**Memo: which of the crystals of space group Pmm2 meets the wanted density of states near the Fermi level**

I am looking for a crystal among 13 crystals of space group Pmm2 whose density of states near the Fermi level is 0.38 states/eV per atom, give or take 0.01 states/eV per atom. Each candidate is calculated separately with LDA in GPAW. The geometries come from an earlier relaxation with PBE+D3(BJ). Known values of the mean atomic mass for all candidates:

| candidate | mean atomic mass (u) |
|---|---|
| AlAgSeO | 57 |
| Ga2B2PN3 | 29 |
| AlB3Sb2P2 | 46 |
| HfSnPbC | 129 |
| MgGeI2O2 | 64 |
| VSnPbC | 97 |
| ZrTiP2Cl2 | 45 |
| AlBSbN | 43 |
| CuSn3O4 | 60 |
| InB3AsN3 | 33 |
| Ga4As2PN | 59 |
| Al2GaPN4 | 26 |
| MgPbI2O2 | 86 |

Earlier results for crystals of space group Pmm2 show that those with a higher mean atomic mass mostly have a higher density of states near the Fermi level. I used this to guide the choice.

I began with Al2GaPN4. Its density of states near the Fermi level comes out as 0.16 states/eV per atom.

That is too low, so the next candidate should have a higher mean atomic mass. I chose MgGeI2O2, whose mean atomic mass is 64 u. It gives 0.38 states/eV per atom.

That is within tolerance of the target, so this is the crystal the search was for.